The minimum optical phonon frequency of BN (P-6m2) as a function of pressure

At what pressure would the minimum optical phonon frequency of BN (P-6m2) reach 52.6 cm⁻¹, within 0.5 cm⁻¹? Calculations with rev-vdW-DF2 in VASP were used to find out. Only a fixed set of settings was available for the simulations: 0, 0.5, 1 and 1.5 GPa.

The initial run was made at 0 GPa and gave 48.8 cm⁻¹. An extreme setting opened the search and produced a value below the target. The next step therefore went the only way left, to 0.5 GPa, where the result was 52.4 cm⁻¹. With that, the target of 52.6 cm⁻¹ was met, and the search stopped.